## Selection of crystals that contain titanium by mean nearest-neighbour distance

The search seeks, among 10 crystals that contain titanium, one with a mean nearest-neighbour distance of 1.971 Å to within 0.020 Å, calculating each candidate in turn with MACE-MPA-0 in MACE.

Known values of mean atomic mass for the candidates are as follows.

```json
[
  {"candidate": "CeTiSO2", "structure": "P4/mmm", "mean atomic mass (u)": 50.4},
  {"candidate": "Hf2TiC2N", "structure": "P3m1", "mean atomic mass (u)": 73.8},
  {"candidate": "SrCaTiRuO6", "structure": "P4mm", "mean atomic mass (u)": 37.3},
  {"candidate": "TiNbV2Si8", "structure": "Pmm2", "mean atomic mass (u)": 38.9},
  {"candidate": "TiNiPt2Si4", "structure": "Pm", "mean atomic mass (u)": 76.1},
  {"candidate": "TiMoN2", "structure": "P4/mmm", "mean atomic mass (u)": 43.0},
  {"candidate": "TiZnO3", "structure": "R3c", "mean atomic mass (u)": 32.2},
  {"candidate": "ZrTiCrN3", "structure": "Imm2", "mean atomic mass (u)": 38.9},
  {"candidate": "Ti4CuPd", "structure": "P4/mmm", "mean atomic mass (u)": 60.2},
  {"candidate": "Sr4ZrHf2TiO12", "structure": "P4/m", "mean atomic mass (u)": 51.9}
]
```

The choice is guided by earlier results for crystals that contain titanium, in which the mean nearest-neighbour distance is mostly larger where the mean atomic mass is higher. Calculation begins with Sr4ZrHf2TiO12, whose mean nearest-neighbour distance is 2.159 Å. The value is too high. SrCaTiRuO6 is calculated next, because its mean atomic mass of 37.3 u is lower. The result is 2.109 Å. To lower the result, TiZnO3, with a lower mean atomic mass of 32.2 u, is calculated next: 1.905 Å. The results so far and the search rule place the sought crystal at a mean atomic mass between 32.2 u and 37.3 u, but none of the remaining candidates falls in this range. The closest result, 1.905 Å, was obtained for TiZnO3.